We look for an effective electron mass of 0.113 mₑ, within 0.005 mₑ, among 9 crystals of space group Aem2 that contain sulfur. Each candidate is calculated separately. The method is PBEsol, the program VASP 6.6.1. For each candidate, earlier calculations provide the band gap. The following table collects them.

```
candidate	band gap (eV)
Zn2GaAgS4	0.70
LiGaTeS	0.91
ZnCd2HgSe2S2	0.36
MgAg2SiS4	1.43
Ga2HgS4	1.02
Mg4Te2SeS	2.08
Mg2AlAgS4	1.57
GaInHgS4	0.74
MgAg2GeS4	0.74
```

Earlier results for crystals of space group Aem2 that contain sulfur show a pattern. Those with a larger band gap mostly have a larger effective electron mass. We use this to choose the next candidate.

We begin with GaInHgS4 and obtain 0.145 mₑ.

The result is too high. A crystal with a smaller band gap should help. We choose ZnCd2HgSe2S2, at 0.36 eV, and get 0.051 mₑ.

A linear estimate through the two most recent results gives a band gap of about 0.61 eV. Of the candidates still available, Zn2GaAgS4 lies nearest at 0.70 eV, and its result is 0.144 mₑ.

The search is over, and it found nothing. By the results and the search rule, the band gap of the wanted crystal should be between 0.36 eV and 0.70 eV. No untried candidate has a value there. The best result was that of Zn2GaAgS4, which gave 0.144 mₑ.